We want to find the strain along [0001] under uniaxial stress at which Cu6Hg3As4S12 (R3) has a density of 5.62 g/cm³, give or take 0.01 g/cm³. The runs use PBEsol in the unnamed plane-wave code. The set of settings that can be run is fixed to -1.5, 0, +1.5 and +3 %.

Running at +3 % first, we obtain 5.51 g/cm³. Running +1.5 % next gives 5.54 g/cm³. This setting was chosen because the value was too low and stretching a crystal usually lowers its density. The last two results, joined by a straight line, point to about -2.5 %. Running at the nearest available setting, -1.5 %, gives 5.62 g/cm³. That is close enough to 5.62 g/cm³, and the search ends after three runs.

Here is the full list of runs described above, from first to last.

\begin{tabular}{lr}
\hline
strain (\%) & density (g/cm³) \\
\hline
3 & 5.51 \\
1.5 & 5.54 \\
-1.5 & 5.62 \\
\hline
\end{tabular}